### A wanted effective electron mass within a set of crystals of three elements

We have 12 crystals of three elements and want one with an effective electron mass of 0.34 mₑ, give or take 0.04 mₑ. The effective electron mass is calculated with LDA (VWN), using FLEUR MaX-R8.1, for one crystal at a time. Before these calculations, the structures had been relaxed with PBE, which is not the method used for the values here.

Earlier calculations provide the minimum direct gap for all candidates, listed here.

| candidate | structure | minimum direct gap (eV) |
|---|---|---|
| BaSrF4 | R-3m | 6.2 |
| Zn5SnS6 | P3m1 | 0.9 |
| SiGeS4 | I-4 | 2.3 |
| Sr3PbF8 | Pm-3m | 5.5 |
| AlGa2As3 | Imm2 | 0.5 |
| Zn5HgS6 | P3m1 | 0.7 |
| CsSnBr3 | cubic perovskite | 0.6 |
| LuTaO4 | P2_1 | 3.2 |
| LiBiO3 | R-3c | 0.6 |
| Mg3PbF8 | Pm-3m | 4.8 |
| MgZn3O4 | Amm2 | 1.2 |
| Li6CdO4 | P4_2/nmc | 2.7 |

Earlier results for crystals of three elements suggest a trend: a larger minimum direct gap usually comes with a larger effective electron mass. The choice of candidates follows this trend.

Our first calculation is for Zn5SnS6, with a result of 0.88 mₑ. The result is above the target, so the next candidate should have a smaller minimum direct gap. We take AlGa2As3, whose minimum direct gap is 0.5 eV, and get 0.03 mₑ. Too low. We therefore choose Zn5HgS6, with a larger minimum direct gap of 0.7 eV, and obtain 0.12 mₑ. After three runs, the search ends without a match. The results so far, together with the rule that guided the search, place the wanted crystal at a minimum direct gap between 0.7 eV and 0.9 eV, but none of the untried candidates falls in that range. The closest result was that of Zn5HgS6, at 0.12 mₑ.